To identify the biaxial strain in the (0001) plane giving a density of 4.598 g/cm³ (tolerance 0.007 g/cm³) for SiSe2 (CdI2 type), we performed r2SCAN+rVV10 calculations in VASP at several settings. Runs are available at 0, +0.75, +1.5 and +2.25 % and at no other settings.

The first run, at 0 %, gives 4.748 g/cm³. The current value is too high. As stretching a crystal usually lowers its density, the appropriate next setting is +1.5 %, and this yields 4.648 g/cm³. From the last two runs, a linear estimate puts the target at approximately +2.25 %. At +2.25 %, the closest available setting, the value is 4.601 g/cm³. This meets the target within the tolerance, and the search is therefore complete.